The volume per atom of KLaHf2O6 (Amm2) depends on the pressure. We look for the pressure at which it equals 13.97 Å³, within 0.03 Å³. All runs use SevenNet-l3i5 in SevenNet 0.13.0. The calculations are limited to the settings 0, 2, 4 and 8 GPa.

Start with a run at 0 GPa. This gives 14.14 Å³.

We have a value that is too high. It is known that pressure lowers the volume per atom. That points the search toward 2 GPa. With 2 GPa we obtain 13.95 Å³. The result agrees with the target 13.97 Å³ within the tolerance. We stop after two runs.